**Matching the Grüneisen parameter of ZnS (zinc blende) to a goal through the share of Zn replaced by Cd**

Using PBEsol in VASP, we look for the share of Zn replaced by Cd that brings the Grüneisen parameter of ZnS (zinc blende) to 0.65, with a tolerance of 0.02. The available settings are limited to 0, 25, 50, 75 and 100 %.

Starting at 100 %, the result is 0.45.

The first run already used a setting at one end of the range, and its result came out too low. That leaves only the settings on one side, so the next run uses 50 %, which gives 0.64.

The result falls within the tolerance, so the search is finished after two runs.